Which of the 11 crystals that contain copper has a density of 7.19 g/cm³, within 0.20 g/cm³? To answer this, candidates were calculated one after another with revPBE in SIESTA 5.4.2. For each candidate the mean atomic mass is already available, and the values are listed below.

| candidate | structure | mean atomic mass (u) |
|---|---|---|
| Li2AlCuN2 | Pmn2_1 | 22 |
| AlCu | CsCl type | 45 |
| Co2Cu | P4/mmm | 60 |
| Al3In3Co2CuAu | Pm | 80 |
| InCuPI | I2_12_12_1 | 84 |
| CuAu2Pd3Sn6 | P-3m1 | 124 |
| SrCuSO | Pmmm | 50 |
| ZrCu | Cm | 77 |
| Ni3CuAu2Sn6 | P-3m1 | 112 |
| CuS2 | Pnnm | 43 |
| In2Ni3Cu2Ag | Pmm2 | 80 |

In previous work on crystals that contain copper, crystals with a higher mean atomic mass were found for the most part to have a higher density. This observation informed the order in which candidates were examined.

The initial candidate was Al3In3Co2CuAu, whose density came out at 7.41 g/cm³.

The result lies above the target. The next candidate, ZrCu, has a lower mean atomic mass (77 u) and gave 7.18 g/cm³.

The calculation for ZrCu gave 7.18 g/cm³, which satisfies the target of 7.19 g/cm³. In total, two runs were required.